At which pressure does the effective hole mass of S (P3_221) reach 0.791 mₑ, within 0.020 mₑ? This question is answered by calculations with SCAN in GPAW. The crystal structures had been relaxed with PBE+D3(BJ) before these calculations. Only the settings 0, 1.5, 3 and 4.5 GPa can be used in the calculations.

The run at 3 GPa serves as a starting point and gives 0.535 mₑ.

The value is below the target, and one run alone does not indicate the direction of change. A second run at 1.5 GPa gives 0.641 mₑ.

A linear estimate from the last two runs places the target near −0.6 GPa. We therefore run at 0 GPa, the closest setting available, and obtain 0.799 mₑ.

With this value the target of 0.791 mₑ is met within the tolerance, and the search is finished.